The band gap of GaInO3 (I4/mcm) as a function of pressure

In this example, runs with mBJ in VASP are made at different settings of pressure until the band gap of GaInO3 (I4/mcm) lies within 0.01 eV of 2.15 eV. The crystal structures were relaxed beforehand with PBE. For this question, the available settings are 0, 3, 6, 9 and 12 GPa only.

We begin at 12 GPa, which yields 2.18 eV. An extreme setting was used first, and the value it produced is above the target. Because no setting lies further out, the search proceeds inward to 6 GPa, which gives 2.13 eV. A straight line through the last two runs reaches the target at about 8.4 GPa. The nearest available setting is 9 GPa, which gives 2.15 eV. Since this value is within the tolerance, no further run is needed. In total, the search took three runs.